Finding the pressure that gives In3SbTe2 (Immm) a chosen shortest interatomic distance

The target is a shortest interatomic distance of 2.904 Å for In3SbTe2 (Immm), within 0.010 Å. The setting to vary is the pressure. Each run uses PBE in the unnamed code. The search is limited to the settings -2, -1, 0, 0.3, 0.7, 1.5, 3, 5, 7.5 and 10 GPa.

We start at 0 GPa. The result is 3.050 Å. The value so far is too high. We know that pressure usually brings the atoms closer together. The next setting is therefore 3 GPa. It gives 2.991 Å. A linear estimate puts the target at about 7.42 GPa. The closest setting we can use is 7.5 GPa. This yields 2.929 Å. Draw a straight line through the last two points. It meets the target near 9.31 GPa. At 10 GPa, the closest setting, we get 2.901 Å. This is within the tolerance. The search ends.